## Setting the Fermi velocity of YZrS2 (R-3m) by adjusting the pressure

Using WC in FLEUR MaX-R8.1, we look for the pressure that brings the Fermi velocity of YZrS2 (R-3m) to 7.409 ×10⁵ m/s, within 0.040 ×10⁵ m/s. The crystal structures were relaxed beforehand with PBE. The runs are restricted to 0, 3, 6, 9 and 12 GPa. No other settings can be used.

At 0 GPa, the first value obtained is 7.183 ×10⁵ m/s.

With the first run at the end of the available range and its result too low, the search can only move one way. Next is 3 GPa, which gives 7.397 ×10⁵ m/s.

The result lies within the tolerance, which ends the search after two runs.